Using PBEsol in Quantum ESPRESSO 7.5, I search for the pressure at which the volume per atom of KSbF6 (P4_2/mcm) equals 14.847 Å³, within 0.200 Å³. I can only run the calculation at the following settings: 0, 2.5, 5 and 10 GPa.

I start with a run at 0 GPa and obtain 16.980 Å³.

My result is too high at this point. Since pressure lowers the volume per atom, the next setting should be 5 GPa. It gives 14.524 Å³.

The runs at 0 GPa and 5 GPa bracket the target. A run at 2.5 GPa, in between, gives 15.419 Å³.

I have to stop here without a setting that works. The target, 14.847 Å³, falls between the results for 2.5 GPa and 5 GPa, and these are adjacent settings. The nearer result belongs to 5 GPa (14.524 Å³). Linear interpolation gives about 4.1 GPa for the target.